**Search among crystals of space group Amm2 that contain oxygen for a target density**

Which of 11 crystals of space group Amm2 that contain oxygen has a density of 4.415 g/cm³, within 0.090 g/cm³? The density is calculated with rigid-ion Morse in LAMMPS, one candidate at a time. For all candidates the mean atomic mass is known in advance, as listed here.

```
candidate   mean atomic mass (u)
BaSr3Zr2O8                 50.76
Mg3Zn5O8                   32.99
ZrSiGe2O8                  32.71
Li8TiGeO8                  16.89
BaCaZr2O6                  45.59
SrCaSn2O6                  46.11
MgGeSnO5                   36.95
Ca5ZnO6                    30.15
MgSiSnO5                   31.39
ZnSiO3                     28.29
MgCo3O4                    33.14
```

Within crystals of space group Amm2 that contain oxygen, earlier data show that crystals with a higher mean atomic mass mostly also have a higher density. This is used to direct the search.

The calculation for BaSr3Zr2O8, the first candidate, gives a density of 5.218 g/cm³.

The value lies above the target. The next candidate has a lower mean atomic mass: BaCaZr2O6, at 45.59 u, which gives 5.240 g/cm³.

With BaCaZr2O6, the value moved the wrong way, despite the guide. The mean atomic mass does not account for everything, and further candidates are calculated. As the value is above the target, MgGeSnO5 is tried next, having a lower mean atomic mass (36.95 u). It yields 5.195 g/cm³.

Since the result is too high, Ca5ZnO6 is chosen next for its lower mean atomic mass of 30.15 u. The result is 3.164 g/cm³.

A linear estimate places the target at a mean atomic mass of about 34.34 u. Among the remaining candidates, MgCo3O4 is nearest with 33.14 u, and its result is 4.391 g/cm³.

This lies within the tolerance of the target, and the crystal is the one looked for. The search ends after five runs.